**Crystals of space group R3m: locating a crystal by its mean nearest-neighbour distance**

The aim is to find, among 12 crystals of space group R3m, one with a mean nearest-neighbour distance of 2.0812 Å (tolerance 0.0400 Å). Each candidate is calculated in turn with PBEsol in VASP 6.6.1.

Candidates with their known mean atomic mass:

```
candidate    mean atomic mass (u)
K2TeBr3Cl3                     61
Cs4SnTeS3                      97
CsKZnS2O6                      36
In2Au3Sb5                     143
LuGaO3                         59
Ga4In3Sb7                     105
Mg4Cd4Se3S5                    59
InBP2                          47
Ga7Sb2As4P                     76
Al2Ga5Sb4P3                    70
Al5Ga2N7                       27
BeHgS2                         68
```

Previous results for crystals of space group R3m say that a higher mean atomic mass mostly means a larger mean nearest-neighbour distance, at least within this group. The search relies on that. Al2Ga5Sb4P3 first: 2.4751 Å. Too high, so next a crystal with a lower mean atomic mass: CsKZnS2O6 (36 u), which gives 1.8554 Å. Linear estimate from the last two points: mean atomic mass about 48 u. Nearest candidate left: InBP2 at 47 u. Result: 2.1182 Å. This crystal meets the target within the tolerance. Total: three runs.